Among 10 crystals of space group C222, a crystal with a formation energy of −0.482 eV/atom, within 0.100 eV/atom, is sought. The candidates are calculated individually with vdW-DF-C09 in SIESTA 5.4.2.

Each candidate is listed below together with its known mean atomic mass.

| candidate | mean atomic mass (u) |
|---|---|
| Al6SbAsP4 | 40.2 |
| Hf2GeO6 | 58.4 |
| Ga6SbAsP4 | 61.6 |
| Ti2GeO6 | 29.4 |
| Zn3Te2Se | 88.4 |
| Zr2GeO6 | 39.0 |
| AuPdSn8 | 125.3 |
| Al4Cu2AsPSe4 | 54.7 |
| In8AuPd | 122.2 |
| In6SbAsP4 | 84.1 |

Previous calculations on crystals of space group C222 show that a higher formation energy is mostly found together with a higher mean atomic mass. The next candidate is chosen with this in mind. Ga6SbAsP4 is calculated first. Its formation energy is −0.289 eV/atom. Since the value exceeds the target, the next candidate has a lower mean atomic mass. This is Al4Cu2AsPSe4 (54.7 u), which yields −0.548 eV/atom. This candidate satisfies the target within the tolerance, which completes the search after two runs.